Problem: find the strain along [010] under uniaxial stress for which the calculated volume per atom of Si5GePb2 (Cm) lies within 0.02 Å³ of 24.46 Å³. Method: PET-OMAD-S, in UPET. Only the following settings are available for runs: -3, -2, -1 and 0 %.

At 0 %, the starting point, the result is 24.56 Å³. The value so far is too high. Since stretching a crystal usually gives it more volume, the next setting should be −2 %. The run at −2 % gives 24.35 Å³. From a straight line through the last two points we estimate −1.0 %. The closest setting available is −1 %, giving 24.46 Å³. This result is close enough to the target of 24.46 Å³, and we stop here after three runs.